HgRuP2 (R3m): Fermi velocity as controlled by pressure

The question addressed here is what pressure gives HgRuP2 (R3m) a Fermi velocity of 3.90 ×10⁵ m/s, to within 0.01 ×10⁵ m/s. Each step is a calculation with LAK, carried out in VASP. The available settings are limited to 0, 1.5, 3 and 6 GPa.

The first run, at 0 GPa, gives 3.75 ×10⁵ m/s.

An undershoot at the very first run, which used the outermost setting, leaves a single direction open. Moving one step in that direction, to 1.5 GPa, gives 3.83 ×10⁵ m/s.

On a straight-line estimate the target falls at about 2.8 GPa, so the next run is at the nearest setting, 3 GPa. It gives 3.91 ×10⁵ m/s.

The value is accepted, being within the tolerance, and the search ends.